**Search over biaxial strain in the (001) plane for a target volume per atom in TaCo6W (P4/mmm)**

The target is a volume per atom of 11.4 Å³ for TaCo6W (P4/mmm), with a tolerance of 0.1 Å³. We vary the biaxial strain in the (001) plane and compute each setting with PBEsol in VASP 6.6.1. The setup permits runs at -3.6, -2.4, -1.2 and 0 %. No intermediate or further settings enter the calculation.

The first run, at -2.4 %, gives 11.1 Å³. The current value is too low. Since stretching a crystal usually gives it more volume, the search moves to -1.2 %, which gives 11.2 Å³. The value moves toward the target but falls short, so we go further, to 0 %, and obtain 11.4 Å³. The result meets the target of 11.4 Å³ within the tolerance, so the search stops here.

The table that follows gives the complete list of runs, ordered as we perform them.

| strain (%) | volume per atom (Å³) |
|---|---|
| -2.4 | 11.1 |
| -1.2 | 11.2 |
| 0 | 11.4 |